Calculations with PBE, carried out in Quantum ESPRESSO, were used to determine the share of Ge replaced by Si at which the band gap of Ge3N4 (P6_3/m) equals 1.9 eV within 0.1 eV. The search is restricted to the computed settings, namely 0, 33.3, 66.7, 83.3 and 100 %.

At 66.7 %, the initial calculation yields 3.5 eV.
This is above the target. Since one run does not show which direction to take, a second run is made at 100 %, giving 4.2 eV.
The last step went the wrong way. A run on the other side, at 33.3 %, gives 2.7 eV.
Moving further in the same direction, the next run is made at 0 %. It gives 1.9 eV.
The search therefore ends, having required four runs in total.

All of the runs described in this section appear in the table below, ordered as they were performed.

```
share replaced (%)  band gap (eV)
66.7                          3.5
100                           4.2
33.3                          2.7
0                             1.9
```